We have 9 crystals of space group Pm that contain phosphorus and want one with a bulk modulus of 70 GPa, give or take 3 GPa. Each candidate gets its own PET-OMat-S calculation in UPET 0.3.1. The table below shows the formation energy of every candidate, taken from earlier calculations.

```
candidate     formation energy (eV/atom)
GaIn5P6                          -0.2509
Ga6Sb3As2P                       -0.2084
AlGa2BP2N2                       -0.3818
Al6Sb4AsP                        -0.2420
Al3In5Sb6P2                      -0.1474
B4Sb2AsP                          0.1519
Sc3B5As7P                        -0.1983
CeYZn2Cu2P4                      -0.7740
AlGa5Sb3As2P                     -0.2250
```

Earlier results for crystals of space group Pm that contain phosphorus show that those with a higher formation energy mostly have a lower bulk modulus. This trend guides the choice of candidates.

First up is Ga6Sb3As2P, yielding 52 GPa. The result falls short. The next candidate, GaIn5P6, has a lower formation energy of -0.2509 eV/atom and yields 61 GPa. Since the value lies below the target, we choose AlGa2BP2N2 for its lower formation energy, -0.3818 eV/atom. Its result is 123 GPa. After three runs, the search ends without a match. The results so far and the rule that guides the search put the formation energy of the wanted crystal between -0.3818 eV/atom and -0.2509 eV/atom, yet none of the untried candidates falls in that range. The closest result belongs to GaIn5P6, at 61 GPa.